Which of the 9 crystals that contain zinc has a Young's modulus within 1.00 GPa of 33.42 GPa? I calculated the candidates in turn with PET-OMat-S, using UPET.

From earlier calculations, the mean nearest-neighbour distance is already available for all candidates:

```
candidate          mean nearest-neighbour distance (Å)
Zn4TeSeS2 (P1)                                  2.4156
CaMnZn (P4/nmm)                                 2.7664
CaZn3Ga (I4mm)                                  2.6778
ZrZnCu2S4 (I-4)                                 2.3414
ZnBe4Ag (F-43m)                                 2.3531
Zn2HgSeS2 (P3m1)                                2.4306
Zn2HgS3 (I-4m2)                                 2.4032
Zn3Hg5SeS7 (P3m1)                               2.4836
Mn3ZnTe4 (P-3m1)                                2.8547
```

For crystals that contain zinc, previous results indicate that the mean nearest-neighbour distance and the Young's modulus tend to move in opposite directions: where the mean nearest-neighbour distance is larger, the Young's modulus is mostly lower. This informs the order of candidates.

1. The calculation for CaZn3Ga, the first candidate, gives 53.17 GPa.
2. The value is too high. Moving to a larger mean nearest-neighbour distance, the next candidate was CaMnZn, with 2.7664 Å, and it gave 47.24 GPa.
3. That is too high, so the next candidate should have a larger mean nearest-neighbour distance: Mn3ZnTe4, at 2.8547 Å. It gave 32.89 GPa.

That matches the target of 33.42 GPa, so this crystal is the one looked for.